The question was which of 12 crystals of three elements came to a density of 4.21 g/cm³, within 0.20 g/cm³. Candidates were calculated one after the other with MACE-MPA-0 in MACE. Known beforehand, the mean atomic mass of each candidate is listed below.

| candidate | mean atomic mass (u) |
|---|---|
| SrCaO2 (P-6m2) | 39.92 |
| La2Hf2O7 (Fd-3m) | 67.89 |
| KFe2Sb2 (I4/mmm) | 78.86 |
| Mg4Te3Se (I-42m) | 69.87 |
| TiSiO4 (C2) | 23.32 |
| LiZn2Ni (Heusler) | 49.10 |
| ZrTaSi2 (Pmc2_1) | 82.09 |
| BaAlSi (P-6m2) | 64.13 |
| HfV3N4 (Cmmm) | 48.42 |
| MoSbN (P4/nmm) | 77.24 |
| AlInS3 (C2/m) | 47.60 |
| AlBP2 (R3m) | 24.93 |

Guide for the choice: in earlier results for crystals of three elements, those with a higher mean atomic mass mostly also had a higher density. Started with HfV3N4, which gave 8.53 g/cm³. Result too high. Moved to a lower mean atomic mass with TiSiO4 (23.32 u): 2.10 g/cm³. Linear estimate from the last two results: target at a mean atomic mass of about 31.56 u. Closest remaining candidate was AlBP2 (24.93 u). Result: 2.58 g/cm³. Since the value was too low, the next candidate needed a higher mean atomic mass. SrCaO2, at 39.92 u, was run and gave 4.16 g/cm³. That matched the target of 4.21 g/cm³ within the tolerance, and the search among crystals stopped here.